In this example we search 9 films that contain indium for one with an ionisation energy of 4.6 eV, within 0.1 eV. Each candidate's ionisation energy is calculated in turn with PBE in Quantum ESPRESSO. Earlier calculations provide the following values of the band gap for the candidates.

| candidate | crystal structure | film | band gap (eV) |
|---|---|---|---|
| AlIn2As2P(010) | Cm | 4.2 Å | 1.8 |
| Al2GaInP4(010) | Cm | 4.0 Å | 2.1 |
| AlGaIn2Sb4(11-20) | R3m | 11.4 Å | 0.6 |
| InB2Sb3(100) | Imm2 | 3.9 Å | 1.0 |
| In2AsP(110) | I-42d | 4.3 Å | 1.7 |
| LiInTe2(110) | I-42d | 11.5 Å | 1.6 |
| GaIn2AsP2(100) | Imm2 | 4.2 Å | 1.8 |
| Ga4InP5(100) | Imm2 | 5.9 Å | 0.6 |
| ScAl2InO6(010) | P2_1/c | 5.1 Å | 2.2 |

In earlier results for films that contain indium, the band gap and the ionisation energy mostly rise together, with a larger band gap going with a higher ionisation energy. This tells us which candidate to pick.

Our first calculation is for AlIn2As2P(010), and it gives 5.4 eV. That is too high, so we pick a crystal with a smaller band gap: AlGaIn2Sb4(11-20), whose band gap is 0.6 eV. It gives 4.6 eV. AlGaIn2Sb4(11-20) meets the target with 4.6 eV.